### Dependence of the minimum direct gap of WSnO5 (Pmn2_1) on pressure

Target: a minimum direct gap of 3.618 eV ± 0.005 eV for WSnO5 (Pmn2_1). Parameter varied: pressure. Method: PBE0@PBE, GPAW. The crystal structures had been relaxed beforehand with r2SCAN. Only the settings 0, 3, 6 and 9 GPa are available for the calculations.

The first run is made at 0 GPa and gives 3.663 eV.

The first run used an end setting of the range and its result was too high, so only settings on one side remain. The next is 3 GPa, which gives 3.619 eV.

This is within the tolerance, and the search ends.